**Tuning the mean nearest-neighbour distance of NiRuSi4 (R-3m) by pressure**

Task: find the pressure at which the mean nearest-neighbour distance of NiRuSi4 (R-3m) reaches 2.352 Å, within 0.003 Å. Calculations with PET-OMat-S in UPET answer this. Calculations can be set up at 0, 2.5, 5 and 10 GPa and at no other settings.

A first calculation at 10 GPa yields 2.330 Å. The value is too low. Since pressure usually brings the atoms closer together, the next run uses 2.5 GPa, which gives 2.367 Å.

A straight line through the last two runs reaches the target near 5.5 GPa. The nearest available setting, 5 GPa, gives 2.354 Å. This is close enough to 2.352 Å. The search is complete.